Target for this search: a band gap of 2.131 eV, within 0.060 eV, among 13 crystals of space group P-6m2 that contain sulfur. The candidates are calculated one by one with PBEsol in the unnamed code. The candidates and their formation energy, as obtained in earlier calculations, are as follows.

| candidate | formation energy (eV/atom) |
|---|---|
| Pb4Se3S | -0.41 |
| V2SeS | -0.81 |
| AuBiS2 | -0.15 |
| Na2VCS | 0.14 |
| Al4SbPS3 | -0.37 |
| InSbS2 | -0.06 |
| BaLa3As3S | -1.39 |
| NaBiS2 | -0.45 |
| SrLa3As3S | -1.36 |
| Rb2VCS | 0.28 |
| CaLa3As3S | -1.31 |
| Pt2SeS | -0.02 |
| Mg4Se3S | -1.25 |

In earlier work on crystals of space group P-6m2 that contain sulfur, crystals with a higher formation energy have mostly shown a smaller band gap. The next candidate is chosen with this in mind. For NaBiS2, the first candidate, the calculation gave 1.450 eV. The value lies below the target. The next calculation was for Mg4Se3S, which has a lower formation energy (-1.25 eV/atom), and the result was 2.172 eV. Mg4Se3S meets the target of 2.131 eV, with 2.172 eV. The search took two runs.